**LiGaS2 (I-42d): choosing the share of S replaced by Se to reach a target band gap**

This section describes a search: at which share of S replaced by Se does the band gap of LiGaS2 (I-42d) come to 2.463 eV, within 0.040 eV? The calculations were done with WC, using GPAW 26.7.0. Only the settings 0, 25, 50, 75 and 100 % can be computed, and the search is restricted to these values.

The search begins at 25 %, with a result of 2.640 eV. Too high so far. We need a second point to see the trend, and a run at 0 % gives 2.884 eV. Drawing a straight line through the last two results, we expect the target at about 43 %. The nearest setting we can use is 50 %, and it gives 2.458 eV. That is close enough to the target of 2.463 eV, and the search stops after three runs.